## Adjustment of biaxial strain in the (100) plane to reach the required strain normal to the plane of Al5GaSb2As4 (P1)

The objective was a strain normal to the plane of −2.9 % (tolerance 0.3 %) for Al5GaSb2As4 (P1), adjusted through the biaxial strain in the (100) plane. Runs were done in the chgnet package with CHGNet 0.3.0. Runs were possible only at -2, -1, +1 and +2 %.

The first run, at −1 %, gave 1.3 %.
It was known that a crystal that is stretched in a plane usually gets thinner across it. As the current value was too high, the search moved to +1 %, which gave −1.5 %.
The last two runs, joined by a straight line, indicated about +2.0 %. At +2 %, the closest available, the result was −2.8 %.
This satisfied the target value, −2.9 %, within the tolerance. The search was stopped after three runs.